### Going through films with (110) faces to match an ionisation energy

Here we have 15 films with (110) faces, and we want the one whose ionisation energy is 3.698 eV, give or take 0.200 eV. The ionisation energy of each candidate gets calculated with PBEsol in the unnamed code, one after the other.

The table below lists the mean nearest-neighbour distance of each candidate, known from earlier calculations.

```
candidate,crystal structure,film,mean nearest-neighbour distance (Å)
HfNF(110),half-Heusler,16.3 Å,2.155
Cd2Ge2As3N(110),–,"8 Å, N at the surface",2.211
SiS2(110),I-42d,9.7 Å,2.085
Ga2GeTe(110),I-42d,16.8 Å,2.503
PaYO4(110),I4_1/amd,5.7 Å,2.164
CdSiP2(110),I-42d,6.0 Å,2.280
Mg2As2O7(110),C2/m,15.3 Å,1.752
Pb2SeS(110),P4mm,9.2 Å,2.825
BaSe(110),rock salt,11.6 Å,3.181
In2PN(110),Pmc2_1,13.3 Å,2.223
ThBaTe4(110),C2/m,11.4 Å,3.060
ZrO2(110),P2_1/c,10.9 Å,2.038
Ba3ZnN2O(110),P4/mmm,5.7 Å,2.218
Y2Si2O7(110),C2/m,16.1 Å,1.739
ThCl4(110),I4_1/amd,14.9 Å,2.681
```

We can lean on earlier results here. For films with (110) faces, a larger mean nearest-neighbour distance mostly comes with a lower ionisation energy. Our first calculation is for Ga2GeTe(110), which comes to 4.563 eV. The value is too high. A crystal with a larger mean nearest-neighbour distance is taken next, ThCl4(110) (2.681 Å), and gives 8.158 eV. Here the rule of thumb fails, since ThCl4(110) ends up further from the target, so something besides the mean nearest-neighbour distance plays a part. To bring the value down I take BaSe(110), whose mean nearest-neighbour distance of 3.181 Å is larger. It yields 3.791 eV. So this is the crystal we were looking for.